Target: an electron affinity of 4.07 eV, within 0.06 eV. Candidates: 10 sheets that contain sulfur. Method: optB88-vdW in SIESTA 5.4.2, one candidate per run. Previous calculations provide the following band gap for the candidates.

```
candidate,form,band gap (eV)
AlS,single layer,2.2
ZrHfSe2S2,single layer,0.8
HfS2,single layer,1.2
NbS2Cl2,single layer,1.5
Pt2SnS6,single layer,1.9
GaS,"turned 180°, S over Ga",1.9
ZrMoS4,single layer,0.0
ZrHfS4,single layer,1.1
InS,single layer,1.6
SnS2,single layer,1.4
```

For sheets that contain sulfur, earlier results link a larger band gap to a smaller electron affinity in most cases. Candidates are chosen with this in mind. For ZrMoS4, the first candidate, the electron affinity is 6.25 eV. Above target, so the next candidate is Pt2SnS6, with a larger band gap of 1.9 eV. It gives 4.72 eV. This is too high, so the next candidate has a larger band gap: AlS, with 2.2 eV. It gives 4.04 eV. This matches 4.07 eV within the tolerance. The search ends here.